This entry follows a search through 10 point defects in crystals that contain nitrogen for a defect formation energy of 2.102 eV, within 0.300 eV. Each candidate is calculated in turn with PBE, using VASP 6.6.1.

The outward shift of the neighbours of every candidate is already known from earlier calculations:

```
candidate   crystal structure                                                                               defect  mean outward shift of neighbours (Å)
Si2GeN4                 I-42d                                                         Si vacancy, cell of 27 atoms                                 0.111
Si3GeSn2N8                 C2                                                  Ge-on-Sn antisite, cell of 28 atoms                                -0.154
In3AsN2                P6_3mc                                            N vacancy (site 2 of 2), cell of 35 atoms                                -0.050
Al4PN3                     Pm  Al vacancy (site 1 of 4), +1.5% biaxial strain in the (001) plane, cell of 31 atoms                                 0.243
Hf3NbN4                 Pm-3m                                           N vacancy (next to 6 Hf), cell of 31 atoms                                 0.005
TaN                     P-62m                                                          N vacancy, cell of 35 atoms                                -0.022
ZrHfN2               I4_1/amd                                                         Zr vacancy, cell of 31 atoms                                 0.055
TaWN2                    Imm2                                                   W-on-Ta antisite, cell of 32 atoms                                -0.001
ScAlN2                   P3m1                                           Sc vacancy (site 4 of 4), cell of 47 atoms                                 0.045
TaNbN2                     Cm                                           Ta vacancy (site 1 of 2), cell of 23 atoms                                 0.137
```

In earlier results for point defects in crystals that contain nitrogen, the ones with a larger outward shift of the neighbours have mostly had a higher defect formation energy too. We use this to pick the next candidate.

Starting with the N vacancy in In3AsN2, we get 0.964 eV.

That is too low, so next comes a crystal with a larger outward shift of the neighbours: the N vacancy in TaN, at -0.022 Å. It gives 0.943 eV.

The rule of thumb fails for the N vacancy in TaN, whose result is further from the target. So the outward shift of the neighbours alone isn't enough, and the search continues. Since that is too low, we pick the W-on-Ta antisite in TaWN2, whose outward shift of the neighbours is larger at -0.001 Å. Its result is 2.290 eV.

That matches the target of 2.102 eV, so the search ends here.